# A target basal-plane lattice thermal conductivity at 300 K among crystals of space group I-4m2

Among 9 crystals of space group I-4m2, I look for one with a basal-plane lattice thermal conductivity at 300 K of 24 W/(m K), allowing 2 W/(m K) either way. Each candidate is calculated separately with PBEsol in VASP. Earlier calculations give the transverse speed of sound of each candidate, listed in the table below.

```
candidate   transverse speed of sound (km/s)
TiSiO4                                 4.941
Zn2HgTe3                               1.740
GaIn2P3                                2.834
Al3As2N                                3.485
Mg3SeS2                                2.602
GaIn2AsP2                              2.636
ZrHfSi2O8                              4.277
AlIn2N3                                3.355
Ga2InBi2As                             1.664
```

For crystals of space group I-4m2, earlier results suggest that the basal-plane lattice thermal conductivity at 300 K is mostly higher where the transverse speed of sound is higher. I let this guide the search.

The first candidate is Al3As2N. Its basal-plane lattice thermal conductivity at 300 K comes out as 19 W/(m K).

Too low, so the next candidate should have a higher transverse speed of sound. I pick ZrHfSi2O8, with 4.277 km/s, which gives 16 W/(m K).

The rule of thumb fails for ZrHfSi2O8: its result lies further from the target. So the transverse speed of sound is only part of the picture, and I keep searching. To bring the value up, I go to a crystal with a higher transverse speed of sound: TiSiO4 (4.941 km/s). It gives 24 W/(m K).

This is the crystal I was looking for, so the search ends here.